The question is at which strain along [1-100] under uniaxial stress the transverse strain of AlGa2AsP2 (P3m1) reaches -0.392 %, within 0.050 %. This is answered by calculations with GFN1-xTB in tblite. Only a fixed set of settings can be used for the runs, namely -2, -1, +1 and +2 %.

The first run, at -2 %, gives 0.529 %. The value so far is too high. Since a crystal that is stretched in one direction usually shrinks across it, the next run uses -1 %, which gives 0.258 %.

A straight line through the last two runs reaches the target at about +1.4 %. The nearest available setting is +1 %, which gives -0.260 %. Moving in the same direction, a run at +2 % was made, since the last step did not go far enough. It yields -0.513 %. Neither +1 % nor +2 % gives a result within tolerance, although the target of -0.392 % lies between them and no setting exists in between. The nearer of the two is +2 %, at -0.513 %. Interpolating linearly, the target would be reached at about +1.5 %.